To identify a crystal with a band gap of 0.75 eV (tolerance 0.03 eV) among 13 crystals that contain gallium, LDA calculations were run in Elk 10.4.9 for one candidate at a time. Prior to these calculations, the structures were relaxed with PBE+D3(BJ).

The following table gives the mean atomic mass of each candidate, which was available beforehand.

| candidate | structure | mean atomic mass (u) |
|---|---|---|
| GaInS2 | P-3m1 | 62.2 |
| GaCuI4 | P2/m | 106.8 |
| GaCuSb2S5 | P3m1 | 59.7 |
| GaBi | P4/nmm | 139.4 |
| GaS | P6_3/mmc | 50.9 |
| GaInSe2 | P-6m2 | 85.6 |
| Ga3InSeS3 | P3m1 | 62.4 |
| Ga4Se3S | P3m1 | 68.5 |
| GaInS2 | R3m | 62.2 |
| GaSe | P6_3/mmc | 74.3 |
| GaCuSb2Te5 | P3m1 | 112.8 |
| GaCuBr4 | P2/m | 75.5 |
| GaSe | zinc blende | 74.3 |

Among crystals that contain gallium, earlier results showed that the band gap was mostly smaller where the mean atomic mass was higher, and candidates were chosen accordingly.

For Ga3InSeS3, the first crystal calculated, the result was 0.87 eV. As the last result was too high, the search moved to a higher mean atomic mass and took GaSe (P6_3/mmc) (74.3 u), giving 0.62 eV. From the last two results, a straight line indicated a mean atomic mass of about 68.1 u. Of the crystals not yet calculated, Ga4Se3S (68.5 u) was closest and gave 0.74 eV. With this result, the crystal that was looked for had been found.